Our goal is to find, among 11 crystals that contain antimony, a crystal with a minimum direct gap of 1.7 eV, to within 0.1 eV. The minimum direct gap is calculated with GLLB-SC in GPAW, one candidate at a time. The geometry of each crystal comes from an earlier relaxation with PBEsol.

The table below gives the mean atomic mass of each candidate, which we know in advance.

```json
[
  {"candidate": "Al6Sb3As2P (Cm)", "mean atomic mass (u)": 59.00},
  {"candidate": "Ca4Sb2O (I4/mmm)", "mean atomic mass (u)": 59.98},
  {"candidate": "Al2Ga2SbAsP2 (Cm)", "mean atomic mass (u)": 56.51},
  {"candidate": "Ga3SbAsP (Imm2)", "mean atomic mass (u)": 72.80},
  {"candidate": "NaSbSe2 (R-3m)", "mean atomic mass (u)": 75.67},
  {"candidate": "Al5GaSb6 (P3m1)", "mean atomic mass (u)": 77.93},
  {"candidate": "Al4Sb3P (P-43m)", "mean atomic mass (u)": 63.02},
  {"candidate": "K2NbSbO6 (P4/mmm)", "mean atomic mass (u)": 38.89},
  {"candidate": "CaSb2O6 (P-31m)", "mean atomic mass (u)": 42.18},
  {"candidate": "Al2SbP (P-4m2)", "mean atomic mass (u)": 51.67},
  {"candidate": "GaAlSb2 (R3m)", "mean atomic mass (u)": 85.06}
]
```

For crystals that contain antimony, earlier results suggest that a higher mean atomic mass mostly goes with a smaller minimum direct gap. That tells us which candidate to try.

Starting with Al5GaSb6, the minimum direct gap is 1.0 eV. As the result falls short of the target, Ga3SbAsP, with a lower mean atomic mass of 72.80 u, is calculated next and gives 0.7 eV. With Ga3SbAsP we actually got further from the target, which the rule of thumb didn't predict. Clearly the mean atomic mass doesn't decide everything. With the value below the target, Al4Sb3P is tried next for its lower mean atomic mass of 63.02 u. The result is 1.7 eV. This result is close enough to 1.7 eV, which makes it the crystal we were after.